### Strain along [010] under uniaxial stress needed to reach a target uniaxial stress in MgZn2CdO4 (Cm)

We look for the strain along [010] under uniaxial stress at which the uniaxial stress of MgZn2CdO4 (Cm) equals −1.26 GPa, allowing a tolerance of 0.30 GPa. The answer comes from calculations with PW91 in SIESTA. For this question, results exist at -3, -1.5, +1.5 and +3 % only.

Run one is made at +1.5 %. It gives 1.22 GPa. The value so far is too high. Since more stretching needs more tensile stress, the next setting to try is −1.5 %, which gives −1.39 GPa. This is within the tolerance, so the search ends here. Between the calculated points, an interpolation places exactly −1.26 GPa at roughly −1.35 %.